Using SevenNet-l3i5 in SevenNet, we look for a crystal with a substitution energy of 1.464 eV, within 0.200 eV, among 11 chlorine-doped crystals. The candidates are calculated one by one. Earlier calculations give the change in volume per atom of each candidate, listed in the table below.

| candidate | crystal structure | defect | change in volume (%) |
|---|---|---|---|
| MgZn3O4 | P3m1 | Cl-doped, cell of 32 atoms | 3.66 |
| Zr3CN2 | I4/mmm | Cl-doped, cell of 30 atoms | 2.31 |
| CaF2 | fluorite | Cl-doped, cell of 24 atoms | 5.57 |
| Pb2TeS | R-3m | Cl-doped, cell of 28 atoms | 1.54 |
| TiTa3C4 | Pm-3m | Cl-doped, cell of 32 atoms | 1.77 |
| InAgO2 | R-3m | Cl-doped, cell of 28 atoms | 3.36 |
| Hf3TaC4 | R-3m | Cl-doped, cell of 32 atoms | 1.90 |
| Hf2CN | P4/mmm | Cl-doped, cell of 32 atoms | 2.68 |
| Pb3SeS2 | I4/mmm | Cl-doped, cell of 30 atoms | 1.57 |
| Al6C3N2 | R-3m | Cl-doped, cell of 33 atoms | 4.67 |
| Zn3CdTeS3 | P3m1 | Cl-doped, cell of 32 atoms | −0.47 |

Earlier results tell us something useful here: among chlorine-doped crystals, the substitution energy is mostly higher when the change in volume per atom is larger. The choice of candidates follows this trend. The first candidate is Cl-doped Pb3SeS2, and its substitution energy comes out as −0.772 eV. That is too low, so the next candidate should have a larger change in volume per atom: Cl-doped MgZn3O4, with 3.66 %. It gives 2.001 eV. Fitting a straight line through the last two results, the target lies near a change in volume per atom of 3.26 %. So we try Cl-doped InAgO2, with a change in volume per atom of 3.36 %, and obtain 1.548 eV. This is within the tolerance, so this crystal is the one we were looking for.